Ni2Cu3Ag (Pm): volume per atom as a function of biaxial strain in the (001) plane

This entry seeks the biaxial strain in the (001) plane at which Ni2Cu3Ag (Pm) has a volume per atom of 11.52 Å³. A deviation of 0.03 Å³ is accepted. The runs use LDA in VASP. The permitted settings are -1.2, 0, +1.2 and +2.4 %. Runs at other settings are not possible.

The first run, at +2.4 %, gives 11.84 Å³. The result up to now is too high. The relevant fact is that stretching a crystal usually gives it more volume. This points toward +1.2 %. At +1.2 % the value is 11.68 Å³. A straight line through the last two runs reaches the target at about 0.0 %. The nearest available setting is 0 %. It gives 11.51 Å³. This is close enough to the target. No further runs are needed.